## SiC (P3m1): setting the density by biaxial strain in the (10-10) plane

At what biaxial strain in the (10-10) plane does the density of SiC (P3m1) reach 3.14 g/cm³, within 0.01 g/cm³? Calculations with r2SCAN in VASP 6.6.1 answer this. The choice of settings is fixed. Calculations can be done at 0, +0.5, +1 and +1.5 %, and at no other values.

The first run, at 0 %, gives 3.22 g/cm³. Here the result is too high. It is known that stretching a crystal usually lowers its density. Following this, we try +1 %. It yields 3.17 g/cm³.

By a straight line through the last two points, the target lies at about +1.60 %. The run at +1.5 %, the nearest setting, gives 3.14 g/cm³. The search ends at +1.5 %. Its value of 3.14 g/cm³ lies within the tolerance. Total: three runs.

For reference, every run is listed below in sequence.

```
strain (%)	density (g/cm³)
0	3.22
1	3.17
1.5	3.14
```